We look for the pressure that brings the lattice parameter c of Li2HfF6 (P-31m) to 4.507 Å (tolerance 0.006 Å), using r2SCAN+SOC in the unnamed code. Runs are possible only at 0, 3, 6 and 9 GPa.

The first run, at 0 GPa, gives 4.619 Å. With the value too high, the search turns to 6 GPa, because pressure usually shortens the lattice parameters. The run gives 4.538 Å. The last two runs, joined by a straight line, point to about 8.3 GPa. The next run, at 9 GPa, the nearest available setting, gives 4.506 Å. This meets the target of 4.507 Å within the tolerance, and the search stops.